### The strain along [001] under uniaxial stress at which RuSi (CsCl type) reaches a given volume per atom

At what strain along [001] under uniaxial stress does the volume per atom of RuSi (CsCl type) come to 12.118 Å³, within 0.020 Å³? This is answered by calculations with PBEsol, carried out in VASP. Within this data set, results can only be looked up at -4.5, -3, -1.5 and 0 %.

A first run is made at 0 %. It gives 12.324 Å³.

Because stretching a crystal usually gives it more volume, a value that is too high tells us which side to search next. The next setting is -3 %, with a result of 12.117 Å³.

This is within the tolerance, and the search ends after two runs.